## Searching sheets that contain sulfur for a chosen interlayer binding energy

The task is to find a crystal with an interlayer binding energy of 0.576 J/m², within 0.010 J/m². There are 11 sheets that contain sulfur to choose from. We calculate them one by one with MACE-MPA-0+D3(BJ) in MACE 0.3.16. We already have the layer spacing for all candidates from earlier calculations. They are listed below.

| candidate | form | layer spacing (Å) |
|---|---|---|
| ZrS2 | parallel, S over a deeper S | 5.749 |
| WTeS | turned 180°, S over a hollow | 6.429 |
| SiSnCS | parallel, Sn over S | 8.363 |
| InS | parallel, S over In | 8.274 |
| MoS2 | turned 180°, S over a hollow | 6.146 |
| WS2 | turned 180°, S over S | 6.643 |
| SnS2 | parallel, S over Sn | 5.707 |
| Ga2SeS | parallel, S over Ga | 7.974 |
| WSeS | parallel, S over W | 6.241 |
| MoTeS | turned 180°, S over Mo | 6.612 |
| GaInSeS | turned 180°, Se over Ga | 8.157 |

We choose the next candidate with a rule from earlier results. For sheets that contain sulfur, the interlayer binding energy is mostly lower when the layer spacing is larger. First we calculate MoTeS. Its interlayer binding energy is 0.508 J/m². This is too low. So we pick a crystal with a smaller layer spacing: MoS2, with 6.146 Å. It gives 0.573 J/m². So this is the crystal we were looking for.